At which biaxial strain in the (001) plane does the mean nearest-neighbour distance of GaMo3 (Pm-3n) come to 2.564 Å, within 0.002 Å? PBE calculations in VASP were used to find out. The available runs covered -2, -1, 0, +1 and +2 %, and nothing in between or beyond.

Run one was done at 0 % and gave 2.557 Å.

Because stretching a crystal usually moves its atoms apart, and because the value so far was too low, the search continued with +2 %. This run gave 2.565 Å.

This was within the tolerance, and the search ended after two runs.

By interpolating between the runs, 2.564 Å itself corresponded to roughly +1.75 %.